A screen of crystals that contain potassium for a target effective electron mass

Among 12 crystals that contain potassium, one with an effective electron mass of 0.29 mₑ is sought. The tolerance is 0.01 mₑ. Calculations run one by one with GPAW and PBEsol. Each candidate has a band gap from earlier calculations. These values are collected in the table.

```
candidate          band gap (eV)
K4Mg4SbAs3 (I4mm)           1.19
KNaI2 (R-3m)                3.71
K2SnSe3 (P-1)               1.62
K4SnS4 (P-43m)              1.89
K2TeI3Cl3 (R3m)             1.77
RbKAl2Cl8 (Cmmm)            3.62
KTi2BiO6 (Pmm2)             2.60
KLuS2 (R-3m)                2.10
KBaNbPbO6 (F-43m)           1.52
K6ZnS4 (P6_3mc)             2.06
KNaSeO4 (P-3m1)             3.67
K2AlInTe4 (I-42m)           1.23
```

This search draws on earlier results for crystals that contain potassium. In those, the effective electron mass was mostly larger when the band gap was larger. The next candidate is chosen accordingly.

The search starts with K4SnS4. The result is 0.42 mₑ. This is above the target. The next candidate should have a smaller band gap. The choice is KBaNbPbO6 (1.52 eV), which gives 0.29 mₑ. This crystal meets the target of 0.29 mₑ. The search ends here.